## Screening crystals that contain oxygen by minimum direct gap

Which of 13 crystals that contain oxygen comes to a minimum direct gap of 1.35 eV, give or take 0.10 eV? To find out, LDA calculations in GPAW are run for one candidate at a time. The geometries are taken from an earlier relaxation carried out with r2SCAN. For each candidate, the table gives the mean atomic mass, which is known in advance.

\begin{tabular}{lrr}
\hline
candidate & structure & mean atomic mass (u) \\
\hline
GeSn3O8 & Pmmm & 46.4 \\
La2Sn2O7 & Fd-3m & 57.0 \\
Al4CO4 & Cmc2\_1 & 20.4 \\
TiO2 & Pbcn & 26.6 \\
BiFeO3 & R3c & 62.6 \\
Sr6TiO8 & Fm-3m & 46.8 \\
K2TaNbO6 & C2 & 44.8 \\
SiSn3O8 & R-3 & 42.7 \\
Li2SnTeO6 & R3 & 35.6 \\
TiSiO4 & F-43m & 23.3 \\
Y3Sc3Ta2O14 & C2 & 44.9 \\
GeO2 & Pbcn & 34.9 \\
AlBiO3 & I4/mcm & 56.8 \\
\hline
\end{tabular}

For crystals that contain oxygen, earlier calculations indicate that where the mean atomic mass is higher, the minimum direct gap is mostly smaller. This trend steers the search. First to be calculated is TiO2, which comes out at 2.62 eV. As the result is too high, the search moves to a higher mean atomic mass and takes SiSn3O8 (42.7 u), which comes out at 1.41 eV. This meets the target of 1.35 eV within the tolerance, so this crystal is the match, after two runs.